# The band gap across crystals that contain lead and the search for a target value

Which of 14 crystals that contain lead reaches a band gap of 0.99 eV within 0.10 eV? We answer this by calculating each candidate in turn with LDA in GPAW 26.7.0. A relaxation with PBEsol precedes these calculations and fixes the structures. The following table lists the mean atomic mass, known beforehand for every candidate.

```
candidate	mean atomic mass (u)
Si3Sn3Pb4 (Cm)	126.9
CsPbBr3 (Amm2)	116.0
Si2GePb3N8 (Pm)	61.6
Sr2TiPbO6 (P4mm)	52.6
ZnSnPbSe3 (P3m1)	104.7
CdAu3Pb (P3m1)	182.1
Si3PbO8 (C2)	35.0
Ba3PbS4O12 (Pm)	47.0
WGe2PbO8 (Cmm2)	55.4
Ba2TiPbO6 (Fm-3m)	62.6
Cd5PbTeSe5 (Cm)	107.6
HfSnPb2O6 (I4mm)	80.8
Fe2Pb (P6_3/mmc)	106.3
BaPbS2O6 (P2_1/m)	50.5
```

The choice follows a trend in earlier results for crystals that contain lead: a higher mean atomic mass usually comes with a smaller band gap.

The first candidate is Ba3PbS4O12, and its band gap comes out as 4.08 eV. Too high. The next candidate, Si3Sn3Pb4, has a higher mean atomic mass (126.9 u) and yields 0.00 eV. From a linear estimate, the target lies at a mean atomic mass of about 107.5 u. Among the candidates left, Cd5PbTeSe5 is closest with 107.6 u, giving 0.99 eV. The calculation on Cd5PbTeSe5 gives 0.99 eV, which meets the target of 0.99 eV. The search ends after three runs.